### Candidates among films with (010) faces that contain gold with a prescribed surface energy

Calculations with EAM in LAMMPS 22 Jul 2025, performed for one candidate at a time, were used to find which of 8 films with (010) faces that contain gold has a surface energy of 1.02 J/m², within 0.03 J/m².

The mean nearest-neighbour distance of each candidate, known from earlier calculations, is listed in the following table.

```
candidate      crystal structure    film  mean nearest-neighbour distance (Å)
CuAu(010)                   C2/m  13.7 Å                               2.6519
AgAu2(010)                  Immm   4.1 Å                               2.7434
AgAu(010)                   Pmmn   6.1 Å                               2.7854
AgAu3(010)                  C2/m   5.7 Å                               2.7181
AgAu2Pt3(010)               Amm2   8.3 Å                               2.6569
Ni2AgAu(010)                C2/m   5.5 Å                               2.5306
AgAuPt2(010)                C2/m   5.6 Å                               2.6338
AgAu3Pd2(010)               C2/m  12.8 Å                               2.7462
```

Among films with (010) faces that contain gold, a larger mean nearest-neighbour distance has mostly gone with a lower surface energy in earlier results. The search was guided by this relation.

With Ni2AgAu(010) as the first candidate, the surface energy is 1.32 J/m².

With the value above the target, we turned to AgAuPt2(010), whose mean nearest-neighbour distance is larger at 2.6338 Å, giving 1.72 J/m².

Against the expected trend, AgAuPt2(010) moved the result further from the target. Since the mean nearest-neighbour distance does not account for everything, we continued. Being too high, the value calls for a larger mean nearest-neighbour distance. For AgAu3Pd2(010), with 2.7462 Å, the result is 1.45 J/m².

Next, AgAu(010) was chosen for its larger mean nearest-neighbour distance of 2.7854 Å, since the previous value was too high. It yields 1.02 J/m².

With this result within the tolerance, the crystal meets the target of 1.02 J/m², and no further candidates were examined.